### Biaxial strain in the (001) plane as a control parameter for the density of MnFeNi9Pt (Amm2)

This section determines which biaxial strain in the (001) plane brings the density of MnFeNi9Pt (Amm2) to 10.449 g/cm³ within 0.020 g/cm³, using PBEsol in VASP 6.6.1. Calculations are available only at -1.2, 0, +1.2 and +2.4 %.

The search starts at -1.2 %, where the result is 10.590 g/cm³.
It is known that stretching a crystal usually lowers its density. Given a result that is too high, the search continued with +1.2 %, which gave 10.280 g/cm³.
A linear estimate from the last two runs places the target near -0.1 %. The closest setting that can be used is 0 %, and it yields 10.440 g/cm³.
This lies within the tolerance, and the search ends after three runs.

All runs described in this section are collected in the following table, in the order in which they were performed.

```
strain (%),density (g/cm³)
-1.2,10.590
1.2,10.280
0,10.440
```